The aim was to identify which of 12 crystals that contain barium had an effective electron mass of 0.403 mₑ within 0.040 mₑ. Candidates were calculated one after the other with PBEsol in Quantum ESPRESSO.

Prior calculations supplied the band gap for the candidates, which is tabulated as follows.

```
candidate            band gap (eV)
BaCaLi2H6 (Fm-3m)              1.7
BaPS3 (P2_1/c)                 3.0
BaPTe3 (P2_1/c)                0.9
BaPbTe2 (P4/mmm)               1.0
Ba2TlPCl2 (P-6m2)              0.6
Ba2AuP (Heusler)               0.5
Ba3HfTi2O9 (P4/mmm)            1.8
BaInBO3F2 (P-62c)              3.8
BaZr2O5 (C2/m)                 3.1
BaSc2ZrO6 (P2_1/c)             3.2
Ba2SrHf3O9 (P4/mmm)            3.7
BaSrLiReO6 (F-43m)             1.9
```

Candidates were chosen according to earlier findings for crystals that contain barium, in which a larger band gap mostly accompanied a larger effective electron mass.

The calculation for Ba2SrHf3O9, the first candidate, yielded 0.470 mₑ. The value lay above the target, and the search moved to a smaller band gap. The candidate BaSc2ZrO6, with a band gap of 3.2 eV, gave 1.069 mₑ. Against the expected tendency, BaSc2ZrO6 gave a value further from the target. The band gap was therefore not the only factor, and the search went on. Since the value exceeded the target, the next candidate was chosen with a smaller band gap. The calculation for BaPbTe2 (1.0 eV) yielded 0.142 mₑ. A linear estimate based on the last two results gave a band gap of about 1.6 eV. The candidate BaCaLi2H6, with 1.7 eV, was closest and resulted in 0.407 mₑ. The search among crystals ended here, as this candidate matched the target within the tolerance.